Sought is the crystal among 10 sheets that contain hafnium with an ionisation energy of 6.24 eV, within 0.02 eV. The ionisation energy is calculated one candidate at a time with PBE0@PBE in GPAW. Relaxation of the crystal structures had been carried out with PBE+D3(BJ) in advance. For each candidate, the band gap from previous calculations is shown in the table below.

<table>
<tr><th>candidate</th><th>form</th><th>band gap (eV)</th></tr>
<tr><td>HfS3</td><td>single layer</td><td>2.72</td></tr>
<tr><td>HfSe2</td><td>4 layers</td><td>1.78</td></tr>
<tr><td>ZrHf3Se4S4</td><td>single layer</td><td>2.21</td></tr>
<tr><td>ZrHfSe2S2</td><td>2 layers</td><td>1.99</td></tr>
<tr><td>Zr2HfSe6</td><td>single layer</td><td>1.91</td></tr>
<tr><td>ZrHfSeS3</td><td>single layer</td><td>2.39</td></tr>
<tr><td>ZrHfS4</td><td>2 layers</td><td>2.65</td></tr>
<tr><td>ZrHf2Se6</td><td>4 layers</td><td>1.73</td></tr>
<tr><td>HfPtS4</td><td>single layer</td><td>2.14</td></tr>
<tr><td>Hf3Se2S4</td><td>2 layers</td><td>2.17</td></tr>
</table>

In choosing among the candidates, use is made of the observation that, for sheets that contain hafnium, a larger band gap mostly goes with a higher ionisation energy. For HfPtS4, the first candidate, the ionisation energy comes out as 6.78 eV. Too high. A smaller band gap is chosen next, that of ZrHf2Se6 (1.73 eV), which yields 6.24 eV. With two runs made in total, this crystal is identified as the one sought.